### Selecting among crystals that contain aluminium a crystal with a chosen mean nearest-neighbour distance

Our question is which of 12 crystals that contain aluminium has a mean nearest-neighbour distance equal to 2.386 Å, within a tolerance of 0.010 Å. We answer it by calculating one candidate at a time, with PBEsol in VASP. The table below gives the mean atomic mass of each candidate, which is known in advance.

```
candidate,structure,mean atomic mass (u)
TiAl4Ag2Mo,P4/mmm,58
MnAlCu2,Heusler,52
Al2BiP,P3m1,73
Al4Ga2Sb5As,Cm,78
AlInSn4N2,P-6m2,81
AlIn3As2P2,Pm,73
AlInSe3,P6_3/mmc,76
AlGa2InP4,C2,51
Al4Ga4Sb7As,R3m,82
AlGa2N3,R3,35
AlGaInP3,I4mm,51
Y2AlNi2,Immm,64
```

To choose among the candidates, we can draw on earlier results for crystals that contain aluminium. In these, crystals with a higher mean atomic mass mostly have a larger mean nearest-neighbour distance.

1. We begin with Al4Ga2Sb5As. Its mean nearest-neighbour distance comes out as 2.593 Å.
2. Because this is too high, the next run is for TiAl4Ag2Mo, a crystal with a lower mean atomic mass (58 u). It yields 2.699 Å.
3. The value for TiAl4Ag2Mo lies further from the target than before, so the mean atomic mass cannot be the only consideration. We nevertheless continue with the search. We are above the target, so we look for a lower mean atomic mass. The choice falls on AlGa2N3, with 35 u, which gives 1.915 Å.
4. The result lies below the target. We therefore turn to AlGa2InP4, which has a higher mean atomic mass of 51 u, and obtain 2.383 Å.

This is the crystal we were looking for, and the search ends here after four runs.